We look for the share of Zn replaced by Cd that gives LiZnAs (half-Heusler) a bulk modulus of 53.8 GPa, to within 0.5 GPa. Each run is a PET-OMAD-S calculation in UPET 0.3.1. The choice of settings is fixed. Calculations can be done at 0, 25, 50, 75 and 100 %, and at no other values.

Run one is at 75 %. It yields 51.7 GPa. The result is too low. One run says nothing about direction. So 25 % is tried. The result is 56.2 GPa. By a straight line through the last two points, the target lies at about 52 %. The run at 50 %, the nearest setting, gives 53.7 GPa. This is within the tolerance. The search ends.